## Search over pressure for a prescribed volume per atom of ZnSnO2 (Pm)

At which pressure does the volume per atom of ZnSnO2 (Pm) come to 13.6 Å³ within 0.1 Å³? This was determined from a series of PBE+D3(BJ) calculations performed with GPAW 26.7.0. Runs are available at 0, 2, 4 and 6 GPa and at no other settings.

A calculation at 4 GPa gives a value of 13.9 Å³.

The current value is too high. As pressure lowers the volume per atom, the appropriate next setting is 6 GPa, and this yields 13.6 Å³. This lies within the tolerance, and the search ends here.